We want the biaxial strain in the (100) plane at which HfSnO4 (Pmma) has a volume per atom of 19.520 Å³, to within 0.060 Å³. The runs use PBEsol in the unnamed plane-wave code. The available settings are -4.5, -3, -1.5 and 0 %. There are no runs at any other setting.

At -4.5 %, the result is 19.150 Å³. Current value: too low. The physics says that stretching a crystal usually gives it more volume, so the next setting is -1.5 %, and it yields 19.943 Å³. On a straight line through the last two results, the target sits at about -3.1 %. At -3 %, the nearest setting, we get 19.548 Å³. 19.548 Å³ at -3 %: on target. In total, three runs.